Objective: identify which of 10 crystals with the rock-salt structure has a volume per atom of 31.14 Å³, within 0.80 Å³. The volume per atom is calculated with RPBE in VASP 6.6.1, one candidate at a time.

Known mean atomic mass for all candidates:

```json
[
  {"candidate": "InTe", "mean atomic mass (u)": 121.21},
  {"candidate": "CaSe", "mean atomic mass (u)": 59.52},
  {"candidate": "CuO", "mean atomic mass (u)": 39.77},
  {"candidate": "NiO", "mean atomic mass (u)": 37.35},
  {"candidate": "BaO", "mean atomic mass (u)": 76.66},
  {"candidate": "EuO", "mean atomic mass (u)": 83.98},
  {"candidate": "CaS", "mean atomic mass (u)": 36.07},
  {"candidate": "CaO", "mean atomic mass (u)": 28.04},
  {"candidate": "InAs", "mean atomic mass (u)": 94.87},
  {"candidate": "YSb", "mean atomic mass (u)": 105.33}
]
```

Guide for crystals with the rock-salt structure: a higher mean atomic mass mostly means a larger volume per atom, according to earlier results. Candidate 1: CaSe. Result: 27.62 Å³. Since the value falls short of the target, BaO is chosen next for its higher mean atomic mass of 76.66 u. Result: 22.90 Å³. The value for BaO is further from the target than before, which the rule of thumb does not predict. Other factors besides the mean atomic mass apply, and the search proceeds. To raise the value, a crystal with a higher mean atomic mass is taken: YSb, at 105.33 u. Its result is 30.70 Å³. The target of 31.14 Å³ is met by this crystal, and the search stops here.